At which pressure does Sb (Pm-3m) have a change in volume per atom of -8.132 %, within 0.300 %? To find out, we run LDA calculations in CP2K 2026.2 at several settings. Here the available settings are 1.5, 3, 4.5 and 6 GPa, and results exist for no others.

The first run, at 1.5 GPa, gives -2.432 %. We started at one end of the available settings, and the value there is too high. Only the settings on the opposite side can help, so the next run uses 3 GPa and yields -4.631 %. Drawing a straight line through the last two results, we expect the target near 5.4 GPa. We therefore run at 6 GPa, the closest available setting, and obtain -8.315 %. With this result inside the tolerance, the search is finished.